Adjusting share of F replaced by Cl to reach a target maximum zone-centre vibration frequency in Cs2PtF6 (Fm-3m)

Target for this search: a maximum zone-centre vibration frequency of 330 cm⁻¹ for Cs2PtF6 (Fm-3m), within 10 cm⁻¹, set by choosing the share of F replaced by Cl. The runs are done with r2SCAN in the unnamed plane-wave code. We can run the calculations at 0, 16.7, 50, 83.3 and 100 %, and at no other settings.

A first run at 16.7 % comes out at 568 cm⁻¹. As the value is above the target and the direction is not yet known, a run at 0 % follows. The result is 580 cm⁻¹. The last change moved away from the target, and 50 %, on the opposite side, gives 550 cm⁻¹. Next comes 83.3 %, further along the same direction, because the last step was too small. The result is 519 cm⁻¹. Going further in the same direction, the run at 100 % gives 331 cm⁻¹. Here the result falls within the tolerance around the target 330 cm⁻¹, and the search ends.